Using the unnamed code with rVV10, I searched for the number of layers at which the energy above the bulk of MoSeS (R3m) comes to 0.472 J/m², within 0.005 J/m². The settings we could run are 1, 2, 3 and 4 layers. Nothing in between was computed.

Starting at 3 layers gives 0.548 J/m².

The value is above the target, but one run says nothing about the slope. A second run at 2 layers gives 0.520 J/m².

The last step went the right way but not far enough, so next is 1 layer, further on. It gives 0.475 J/m².

That is within the tolerance, so the search stops here.

For reference, these are all the runs from this search, in the order they were carried out.

```json
[
  {"layers": 3, "energy above the bulk (J/m²)": 0.548},
  {"layers": 2, "energy above the bulk (J/m²)": 0.520},
  {"layers": 1, "energy above the bulk (J/m²)": 0.475}
]
```